The question is which of 12 crystals that contain titanium reaches a density of states near the Fermi level of 0.999 states/eV per atom to within 0.030 states/eV per atom. Candidates are calculated one after another with PBE in SIESTA. The crystal structures had been relaxed beforehand with r2SCAN.

Below is the known mean atomic mass of every candidate.

```
candidate  structure  mean atomic mass (u)
TiAl6Ru3        Amm2                  51.3
ZrHfTi2N4      I-4m2                  52.7
ZrTi2N3         Immm                  38.2
TiTaN2            Cm                  64.2
Ti3Ir          Pm-3n                  84.0
TiMoC2          R-3m                  42.0
TiTaWMo         Pmmn                 127.2
ZrTi2WN2        Amm2                  66.5
TiWGe          P-62m                 101.4
ZrHfTi2N2       Amm2                  65.6
TiRuCN          P3m1                  43.7
TiAl3         I4/mmm                  32.2
```

Earlier results for crystals that contain titanium show that those with a higher mean atomic mass mostly have a higher density of states near the Fermi level. This guides the choice of candidates. The search starts with TiRuCN, which gives 0.566 states/eV per atom. Since the value lies below the target, ZrTi2WN2 is chosen for its higher mean atomic mass of 66.5 u. Its result is 0.552 states/eV per atom. The result for ZrTi2WN2 moved away from the target, contrary to the working rule, so the mean atomic mass is not all that counts. The search continues. Since the value lies below the target, TiWGe is chosen for its higher mean atomic mass of 101.4 u. Its result is 0.860 states/eV per atom. The last two results, taken on a straight line, point to a mean atomic mass of about 117.2 u. The next candidate is therefore TiTaWMo (127.2 u), giving 1.000 states/eV per atom. The result matches the target of 0.999 states/eV per atom, so this crystal is the one looked for, found after four runs.